The goal is a minimum direct gap of 0.37 eV for GePb3S4 (P4/mmm), with a tolerance of 0.01 eV, and the setting we vary is the pressure. Each run is an HSE03 calculation in VASP 6.6.1. We took the structures as relaxed with PBE and then ran the calculations on them. The set of possible runs is limited to 0, 1, 2 and 3 GPa.

We start at 0 GPa and get 0.57 eV. So the opening run was at the edge of the range, and it gave too high a value. There is no room to go further out, which means every remaining candidate is on one side. We take 1 GPa next and get 0.49 eV. That step went the right way, but not far enough, so we go further, to 3 GPa. It gives 0.34 eV. The target lies between the results at 1 GPa and 3 GPa, so we try 2 GPa, which sits between them. It gives 0.41 eV. Neither 2 GPa nor 3 GPa gives a result within the tolerance of the goal, even though 0.37 eV lies between them and they are neighbours. The closer one is 3 GPa, which gives 0.34 eV. Interpolating linearly between the two results, we would expect to reach the target at about 2.6 GPa.